Which of 12 crystals of space group P3m1 has a minimum direct gap of 1.788 eV, within 0.060 eV? The candidates were calculated one at a time with HSE06@PBE in GPAW 26.7.0 to answer this. Each structure entered these calculations after a prior relaxation with PBEsol. Each candidate's mean atomic mass, available before the search, appears in the table below.

| candidate | mean atomic mass (u) |
|---|---|
| Al2GaBN4 | 23.82 |
| Al4Ga2As5P | 54.41 |
| SnC | 65.36 |
| Li3Ag3I5Br | 88.24 |
| ZnCdHgS3 | 79.09 |
| Y2GaBN4 | 39.30 |
| CaZnHgTe3 | 114.81 |
| BaTlSiH | 92.70 |
| GaB2PN2 | 25.06 |
| Zn4TeS3 | 60.66 |
| AlGa7P8 | 47.68 |
| ZnCd2S3 | 64.40 |

For crystals of space group P3m1, previous results indicate that the minimum direct gap is mostly smaller when the mean atomic mass is higher, and the search made use of this.

Y2GaBN4 is taken first, and its minimum direct gap comes to 2.147 eV. Since the result lies above the target, the next candidate has a higher mean atomic mass. It is AlGa7P8, at 47.68 u, and it gives 2.207 eV. That AlGa7P8 moves the result away from the target shows that the mean atomic mass is not the only factor at work, and the search carries on. To bring the value down, the search moves to a higher mean atomic mass and takes Zn4TeS3 (60.66 u), which gives 1.107 eV. A straight line through the last two results puts the target at a mean atomic mass of about 52.62 u. Of the candidates left, Al4Ga2As5P comes nearest, at 54.41 u, and it gives 1.804 eV. This is the crystal the search was looking for, so no further candidates were examined.